The question here is what pressure brings the volume per atom of NaF (rock salt) to 11.251 Å³, to within 0.060 Å³. Calculations with r2SCAN+rVV10 in VASP 6.6.1 answer it. The settings we could run are 0, 3, 6 and 9 GPa. Nothing in between was computed.

Starting point 0 GPa, result 11.776 Å³. Pressure lowers the volume per atom. Given that the value is too high, 3 GPa is the sensible next setting, and it gives 11.275 Å³. Close enough to the target of 11.251 Å³. Done after two runs.